Among 12 films with (010) faces that contain oxygen, the question is which has an electron affinity of 3.65 eV, within 0.20 eV. To answer it, candidates are calculated in turn with r2SCAN in VASP. Earlier calculations give the band gap for every candidate, as listed below.

```
candidate       crystal structure    film  band gap (eV)
Li2TiO3(010)                 C2/c   8.6 Å          2.582
LiBO2(010)                 P2_1/c   8.7 Å          5.981
ZnCdO2(010)                    Cm   5.1 Å          1.360
TiO2(010)                    Pbca   9.2 Å          2.985
Al2SiGeO7(010)                 Cm  11.8 Å          3.626
ZrHfO4(010)                    Pc  10.5 Å          4.480
V2O5(010)                    Pmmn  17.4 Å          1.241
KClO3(010)                 P2_1/m  11.2 Å          5.736
MgZnO2(010)                Pmc2_1  22.4 Å          2.122
Nb2O5(010)                   Pmmn  19.3 Å          1.638
ZrO2(010)                  P2_1/c   7.8 Å          2.545
Ca2PbO4(010)                 Pbam   4.9 Å          2.249
```

Within films with (010) faces that contain oxygen, the electron affinity has mostly been smaller where the band gap is larger, according to earlier results. This rule, limited to films with (010) faces that contain oxygen, steers the choice of candidates. The first calculation, for KClO3(010), gives an electron affinity of 1.28 eV. The value is too low. A smaller band gap should help, so Al2SiGeO7(010) (3.626 eV) is next. Its result is 3.76 eV. That is within the tolerance of the target, and this crystal is the one we wanted.